Using VASP with PBEsol, I determine at which biaxial strain in the (110) plane the in-plane stress of ZnHgSiSe2S2 (P-4) is 2.245 GPa, to within 0.300 GPa. The protocol allows runs at -3, -1.5, +1.5 and +3 % and at no other settings.

I start at +1.5 %. The result is 1.251 GPa.

The result so far is too low. Since more stretching needs more tensile stress, I move to +3 %, which gives 2.356 GPa.

The result lies within the tolerance. I end the search after two runs.

An interpolation between the runs puts exactly 2.245 GPa at roughly +2.85 %.